Among 12 crystals of space group P3m1 that contain carbon, we want one whose elastic constant C44 comes to 109.14 GPa, within 6.00 GPa. The calculations use MACE-MPA-0 in MACE 0.3.16, one candidate at a time. Earlier calculations give us the formation energy of every candidate, listed here:

| candidate | formation energy (eV/atom) |
|---|---|
| SnPb3C4 | 1.2536 |
| Zr5NbC3N3 | −1.2702 |
| Si4SnC5 | 0.0129 |
| Ti2Mo2CN3 | −0.7555 |
| HfV2CN2 | −1.0244 |
| Hf3Ta3Al2C4 | −0.7058 |
| Ta2NbVC2N2 | −0.5917 |
| Zr2Nb4C3N3 | −0.9268 |
| Ti2TaSiC2 | −0.8041 |
| Hf5NbC3N3 | −1.3730 |
| Si5SnPbC5 | 0.1712 |
| Ti5NbC3N3 | −1.2716 |

Earlier results tell us something useful about crystals of space group P3m1 that contain carbon: when the formation energy is higher, the elastic constant C44 is mostly lower. This guides which candidate we pick.

For Zr5NbC3N3, the first one we try, the elastic constant C44 is 171.08 GPa.

To bring the value down, we go to a crystal with a higher formation energy: Ta2NbVC2N2, at −0.5917 eV/atom. This gives 45.81 GPa.

Following a straight line through the two latest results, we want a formation energy near −0.9347 eV/atom. Zr2Nb4C3N3, with −0.9268 eV/atom, is the closest one left. It gives 133.69 GPa.

With a straight line through the last two results, the target should be at a formation energy of about −0.8332 eV/atom. Nearest to that among the rest is Ti2TaSiC2, at −0.8041 eV/atom, which gives 156.26 GPa.

The value for Ti2TaSiC2 went the wrong way, even though its formation energy suggested otherwise. So the formation energy is not all that counts, and we continue. To bring the value down, we go to a crystal with a higher formation energy: Hf3Ta3Al2C4, at −0.7058 eV/atom. This gives 112.38 GPa.

So the answer is Hf3Ta3Al2C4, with a value of 112.38 GPa. That took five runs in all.